The question is at which share of Ag replaced by Cu the lattice parameter a of Ag4SO (P-43m) reaches 4.9708 Å, within 0.0200 Å. Calculations with r2SCAN in the unnamed code answer it. Only the settings 0, 25, 75 and 100 % are available for runs.

The first run is made at 75 %. It gives 4.7726 Å. The result lies below the target. The direction of change is not yet known. A second run follows at 0 %. It gives 5.0581 Å.

A linear estimate from the last two runs gives about 23 %. The closest setting available is 25 %. The run there gives 4.9616 Å. This value is within the tolerance around the target of 4.9708 Å. The search is complete after three runs.